Among 10 crystals that contain magnesium, a crystal with a mean nearest-neighbour distance of 1.7558 Å, within 0.0300 Å, is sought. The candidates are calculated individually with SevenNet-0 in SevenNet 0.13.0. Each candidate is listed below together with its known mean atomic mass.

| candidate | structure | mean atomic mass (u) |
|---|---|---|
| MgHgBi | half-Heusler | 144.6 |
| Mg3As2O8 | P2_1/c | 27.0 |
| Mg2SnO4 | Pbam | 33.0 |
| MgCoNi2C | P4/mmm | 42.5 |
| MgFeGe | P-62m | 50.9 |
| CaMgO4 | P2_1/c | 21.4 |
| Mg5CuO6 | Cm | 23.4 |
| MgZnGa4O8 | F-43m | 35.5 |
| MgAlGaO4 | R3m | 26.4 |
| MgZn2SnO4 | P-42m | 42.2 |

In earlier results for crystals that contain magnesium, the mean atomic mass and the mean nearest-neighbour distance mostly rise together, so that a higher mean atomic mass tends to accompany a larger mean nearest-neighbour distance. This informs the choice of candidate.

For the first candidate, Mg3As2O8, the mean nearest-neighbour distance comes out as 1.7863 Å. The value lies above the target. Moving to a lower mean atomic mass, the next choice is Mg5CuO6 (mean atomic mass: 23.4 u), with the result 2.0294 Å. Against expectation, Mg5CuO6 gives a value further from the target. Mean atomic mass evidently does not decide the outcome alone, and the search proceeds. Since the value exceeds the target, the next candidate has a lower mean atomic mass. This is CaMgO4 (21.4 u), which yields 1.7377 Å. With this result inside the tolerance, the crystal is identified and the search stops.